How the strain along [1-100] under uniaxial stress sets the transverse strain of MgZn5O6 (P3m1)

At which strain along [1-100] under uniaxial stress does the transverse strain of MgZn5O6 (P3m1) reach −0.88 %, within 0.08 %? We answer this with rigid-ion Morse calculations in LAMMPS. We can run calculations at -2, -1, +1 and +2 %, and at no other settings.

We start at −2 %, which gives 0.82 %. So far the value is too high. Since a crystal that is stretched in one direction usually shrinks across it, the next run moves to the side that this points to, with −1 %, and gives 0.42 %.

A linear estimate through the two most recent results points to about +2.3 %. At +2 %, the nearest setting available, we get −0.84 %. With the result inside the tolerance around the target of −0.88 %, the search is complete.